For CdTe (rock salt), the task is to tune the biaxial strain in the (110) plane until the strain normal to the plane is 0.713 %, within 0.100 %. Each setting is calculated with MS-B86bl in VASP 6.6.1. We can run the calculation at -1.5, -0.75, +0.75 and +1.5 %, but not at settings between these values.

A first run at −1.5 % yields 1.486 %.

Our current value was too high. Physics helps here: a crystal that is stretched in a plane usually gets thinner across it. That fixes the side of the next setting, −0.75 %, and the run there gave 0.741 %.

That result falls inside the tolerance, and the search ends after two runs.